Determination of the biaxial strain in the (110) plane that gives La3Al2FeO9 (P4/mmm) a specified mean nearest-neighbour distance

This memo describes a search for the biaxial strain in the (110) plane at which La3Al2FeO9 (P4/mmm) has a mean nearest-neighbour distance of 2.029 Å, with a tolerance of 0.002 Å. The calculations use PBEsol in VASP 6.6.1. Only the following settings can be evaluated: -2, -1, 0, +1 and +2 %.

A first calculation at +2 % yields 2.048 Å. At this stage the result is too high. It is known that stretching a crystal usually moves its atoms apart. The search therefore moves to 0 %, where the value is 2.041 Å.

The direction was correct but the step too short. Continuing to -1 % gives 2.028 Å. The result agrees with the target of 2.029 Å within the tolerance, so no further runs are needed.